## Choosing biaxial strain in the (0001) plane to set the effective hole mass of MoSeS (P3m1)

Using PBE+D3(BJ) in GPAW 26.7.0, I look for the biaxial strain in the (0001) plane at which MoSeS (P3m1) reaches an effective hole mass of 0.886 mₑ, within 0.005 mₑ. The settings I can compute are limited to -0.75, 0, +0.75 and +1.5 %.

My first run is at 0 %. It gives 0.843 mₑ.

The value is below the target. To find the direction, I run a second point at +1.5 %, which gives 0.788 mₑ.

From a straight line through the last two points, the target lies at roughly -1.17 %. I use -0.75 % and get 0.888 mₑ.

This result lies within the tolerance of the target, and I stop after three runs.